The aim was to find the biaxial strain in the (111) plane at which the electronic permittivity of MgO (rock salt) reached 3.217, within 0.004. This was determined by calculations with LDA in Quantum ESPRESSO 7.5. Runs were possible only at the following settings: -1.5, 0, +1.5 and +3 %.

The initial setting was -1.5 %, for which 3.165 was obtained. Because the opening run sat at an extreme of the range and its result fell short of the target, the search continued from the one side left open. Setting 0 % was tried next and yielded 3.189.

A linear estimate put the target at approximately +1.8 %. The closest setting that could be used was +1.5 %, where the result was 3.217. The value was within the tolerance, so the search concluded after three runs.